### Biaxial strain in the (001) plane as a control parameter for the minimum direct gap of ZnCdGe4O10 (Amm2)

The biaxial strain in the (001) plane at which the minimum direct gap of ZnCdGe4O10 (Amm2) reaches 1.439 eV, within 0.020 eV, was determined from PBEsol calculations performed with GPAW. Only the settings -2.4, -1.6, -0.8 and 0 % could be sampled in the calculations.

At -0.8 %, a value of 1.315 eV was obtained.

The first result is below the target, so a second point at 0 % was calculated to find the direction of change. A value of 1.257 eV was obtained.

From a straight line through the two most recent points, the target is expected at about -2.51 %. The run at -2.4 %, the nearest available setting, yielded 1.472 eV.

The runs at -2.4 % and -0.8 % lie on either side of the target. An intermediate setting, -1.6 %, was therefore used, and 1.389 eV was obtained.

Although the target of 1.439 eV is bracketed by the results for the neighbouring settings -2.4 % and -1.6 %, both deviate from it by more than the tolerance. The best agreement is found for -2.4 %, with 1.472 eV. By linear interpolation, the target would be reached at roughly -2.08 %.